Which share of In replaced by Ga puts the density of InSb (zinc blende) at 5.590 g/cm³, allowing 0.005 g/cm³ either way? Runs with PBEsol in Quantum ESPRESSO 7.5 provide the answer. The calculations could be run only at 0, 25, 50, 75 and 100 %.

A first run at 75 % returns 5.619 g/cm³.

So far the value is too high. To learn which way to move, we also run at 50 %. That gives 5.655 g/cm³.

Drawing a straight line through the last two results points to about 95 %. The closest setting we can use is 100 %. It gives 5.590 g/cm³.

This result is close enough to the target of 5.590 g/cm³. The search is over after three runs.